## The elastic constant C13 of crystals of space group P-6m2 that contain phosphorus and the closest match to a target

Of 10 crystals of space group P-6m2 that contain phosphorus, one is sought whose elastic constant C13 comes to 46.72 GPa, within 1.00 GPa. Each candidate is calculated in turn with PET-MAD-S 1.6 in UPET.

The table gives the volume per atom of the candidates, known from earlier calculations.

\begin{tabular}{lr}
\hline
candidate & volume per atom (Å³) \\
\hline
K4PCl & 31.29 \\
Y2BiP3 & 24.22 \\
K2ZnCdP2 & 26.01 \\
KTiPBr2 & 28.32 \\
Rb4PCl & 35.95 \\
SnPbP2 & 27.48 \\
Cs4PCl & 40.28 \\
Ca2Y2P2C & 24.71 \\
Ba2Cu2AsP & 24.23 \\
Na6BiP & 26.85 \\
\hline
\end{tabular}

For crystals of space group P-6m2 that contain phosphorus, earlier results link a larger volume per atom to a lower elastic constant C13 in most cases. The choice of the next candidate follows this trend.

1. The search starts with Ba2Cu2AsP, which gives 35.54 GPa.
2. Since the value lies below the target, Y2BiP3 is chosen next for its smaller volume per atom of 24.22 Å³. It yields 46.15 GPa.

This crystal meets the target of 46.72 GPa within the tolerance and is the one that was looked for.